## Finding the biaxial strain in the (001) plane at which GaInO3 (C2/m) reaches a target mean nearest-neighbour distance

Which biaxial strain in the (001) plane gives GaInO3 (C2/m) a mean nearest-neighbour distance of 1.928 Å, to within 0.001 Å? This is determined by calculations with PET-OMat-S+D3(BJ) in UPET. The available settings are -3, -1.5, 0, +1.5 and +3 %, and runs at any other setting are not possible.

Run 1, at 0 %: 1.916 Å. Stretching a crystal usually moves its atoms apart. With the value too low, +1.5 % is the next setting, and it yields 1.922 Å. A straight line through the last two runs reaches the target at about +3.0 %. The nearest available setting is +3 %, which gives 1.929 Å. This is within the tolerance, and the search ends after three runs.